The task is set for Ti2CdPb (Pmmm). At which biaxial strain in the (001) plane does its volume per atom come to 19.25 Å³, within 0.03 Å³? Calculations with PET-OMAD-S in UPET are used to answer this. No settings other than -1.5, -0.75, 0, +0.75 and +1.5 % can be used for the runs.

At 0 %, a first value of 18.95 Å³ is obtained. +1.5 % is chosen next. The reason is that the current value is too low and stretching a crystal usually gives it more volume. The run at +1.5 % gives 19.26 Å³. With this, the tolerance is met after two runs. No further runs are made. For exactly 19.25 Å³, about +1.452 % would be needed. This is found by interpolation between the runs.